This entry records a search among 10 crystals that contain niobium for a formation energy of −3.41 eV/atom, within 0.10 eV/atom. I run MACE-MPA-0 in MACE for one candidate at a time.

Below is the mean nearest-neighbour distance of each candidate, taken from earlier calculations.

```
candidate         structure  mean nearest-neighbour distance (Å)
KLiNbBiO6                R3                                2.089
KBaNbPbO6             F-43m                                2.228
Zr4Hf2TiNbO16          Imm2                                2.053
BaZrNbPbO6             Pmmm                                2.248
ZrNbSi                 P3m1                                2.565
Hf2TiNbSi4             Pmmm                                2.626
Hf5NbC3N3              P3m1                                2.270
NbCoPb         half-Heusler                                2.638
NbWCN                   R3m                                2.171
TaNb              CsCl type                                2.874
```

I rely on a trend seen in earlier results for crystals that contain niobium: those with a larger mean nearest-neighbour distance mostly have a higher formation energy.

I start with Hf5NbC3N3, which gives −1.37 eV/atom. Too high, so I move to a smaller mean nearest-neighbour distance and pick Zr4Hf2TiNbO16 (2.053 Å). The result is −3.39 eV/atom. I stopped here, since this crystal fits the target of −3.41 eV/atom.